Determination of the pressure that yields a target bulk modulus in BP (zinc blende)

The target is a bulk modulus of 181.3 GPa for BP (zinc blende), within 4.0 GPa. The corresponding pressure is located by a sequence of PBE calculations in Quantum ESPRESSO 7.5. The set of settings at which runs are possible is limited to 0, 5, 10 and 20 GPa.

The first run, at 0 GPa, gives 161.8 GPa.

The search began at an extreme of the available settings. The value obtained there was too low, which leaves only settings on one side. Of these, 5 GPa is taken next and gives 180.4 GPa. This value meets the target of 181.3 GPa within the tolerance, and no further run is needed.